This section describes a search among 9 crystals that contain palladium for one whose Young's modulus equals 139.79 GPa, within 5.00 GPa. Each candidate is calculated individually with SevenNet-l3i5 in SevenNet 0.13.0. Earlier calculations provide the volume per atom for every candidate, as summarised in the following table.

```
candidate,volume per atom (Å³)
CuPd2Ge (Heusler),14.35
NiPdSiGe (Pmn2_1),14.38
NiPd (Fd-3m),13.43
PdIr3Si2Ge2 (Pm),15.24
Co12PdIr3 (P-6m2),12.17
Ni3Pd2 (C2/m),12.82
Fe3Pd2 (P4/mmm),13.49
CoPdSi2Ge2 (R-3m),15.41
Ni3Pd3Sn2 (Pmm2),15.03
```

For crystals that contain palladium, previous results indicate that the Young's modulus is mostly lower where the volume per atom is larger. The next candidate is chosen on this basis.

The first candidate is NiPdSiGe, whose Young's modulus comes out as 93.39 GPa.

The value lies below the target. The search therefore moves to NiPd, whose volume per atom of 13.43 Å³ is smaller, and obtains 162.78 GPa.

The straight line through the two latest results reaches the target at a volume per atom near 13.74 Å³. Fe3Pd2, whose volume per atom of 13.49 Å³ is the closest among those left, gives 137.84 GPa.

With this result the search is complete after three runs. The crystal matches 139.79 GPa within the tolerance.